Find, with PBEsol in ABINIT, the pressure that gives KAg2PS4 (I-42m) a density of 4.397 g/cm³ within 0.030 g/cm³. Runs are possible only at 0, 2, 4 and 6 GPa.

Start at 0 GPa, which gives 3.909 g/cm³. The value is too low. Since pressure raises the density, the next setting is 2 GPa, which gives 4.099 g/cm³. A straight line through the last two runs reaches the target near 5.1 GPa. The nearest available setting, 6 GPa, gives 4.418 g/cm³. The answer is 6 GPa, where the value is 4.418 g/cm³, found in three runs.